Matching a wanted minimum direct gap among crystals that contain arsenic

Which of 12 crystals that contain arsenic has a minimum direct gap of 2.436 eV, within 0.100 eV? I calculated the minimum direct gap with WC in Quantum ESPRESSO, one candidate at a time. I used crystal structures that had already been relaxed with PBEsol.

The table gives the mean atomic mass of each candidate, which I knew beforehand:

```
candidate    structure  mean atomic mass (u)
Al4Ga2As5P          Cm                 54.41
GaInAsP             Cm                 72.61
Al5Sb3As2        I-4m2                 65.00
Ag3AsS3            R3c                 70.67
CdAs2O6          P-31m                 39.81
Ba2PbAs2        Cmc2_1                126.34
AlGa2As2P        I-4m2                 57.87
AlGaAsP           Pmm2                 50.65
Al2SbAs           P3m1                 62.66
SrAs2O6          P-31m                 37.05
Al3In2As3P2        R3m                 59.73
Li2NbAsO6           R3                 27.77
```

To pick the next candidate, I leaned on a pattern seen in earlier results for crystals that contain arsenic: where the mean atomic mass is higher, the minimum direct gap is mostly smaller.

I began with Al3In2As3P2 and got 0.891 eV. That is too low, so next comes a crystal with a lower mean atomic mass: Li2NbAsO6, with 27.77 u. It gives 2.992 eV. Drawing a straight line through the last two results, I expect the target near a mean atomic mass of 36.23 u. The closest candidate left is SrAs2O6, at 37.05 u, which gives 3.756 eV. Against the rule of thumb, the result for SrAs2O6 drifted away from the target. The mean atomic mass alone does not decide, and I went on. Since the value is too high, I chose AlGa2As2P, with a mean atomic mass of 57.87 u, which is higher. The result is 1.214 eV. A straight line through the last two results puts the target at a mean atomic mass of about 47.86 u. Of the remaining candidates, AlGaAsP comes nearest (50.65 u), and it gives 1.328 eV. Since the value is too low, I chose CdAs2O6, with a mean atomic mass of 39.81 u, which is lower. The result is 2.428 eV. This crystal fits the target of 2.436 eV, and I stopped there after six runs.